This search looks for the biaxial strain in the (10-10) plane that brings the minimum direct gap of Al2GaIn3N6 (P3m1) to 1.117 eV, to within 0.009 eV, using HSE06@PBE in GPAW. The structures themselves were not optimized in this step but had already been relaxed with r2SCAN. Runs are available at 0, +0.5, +1 and +1.5 % and at no other settings.

A first calculation at 0 % yields 1.234 eV. The search began at the edge of the range, where the result turned out too high. That narrowed the options to settings on one side only, and the following run, with +1 %, gives 1.117 eV. This is within the tolerance of the target value, so no further runs are needed.